Target: a density of 7.26 g/cm³ for Sr2Pd4SbAs2P (P4mm), within 0.01 g/cm³. Calculations with PET-MAD-S 1.6 in UPET search over biaxial strain in the (100) plane. Available settings for runs: 0, +0.8, +1.6 and +2.4 %, and none in between.

A first calculation at 0 % yields 7.40 g/cm³.

The value so far is too high. Since stretching a crystal usually lowers its density, the next run uses +1.6 %, which gives 7.26 g/cm³. That meets the target of 7.26 g/cm³ within tolerance. The search stops here, after two runs.